**The thickness of a film with (10-10) faces at which AlAs (wurtzite) reaches the wanted electron affinity**

The question was which thickness of a film with (10-10) faces brings the electron affinity of AlAs (wurtzite) to 3.25 eV, give or take 0.03 eV. I answered it with PBE runs in GPAW. Keep in mind that the settings are limited to 3.5, 7, 10.5 and 14 Å.

The first run, at 7 Å, gave 3.77 eV.
The value was too high. With one point I didn't know the direction, so I tried 10.5 Å. That gave 3.78 eV.
That step made it worse. I tried 3.5 Å on the opposite side. The result was 3.24 eV.
This lies within the tolerance of the target. The search took three runs.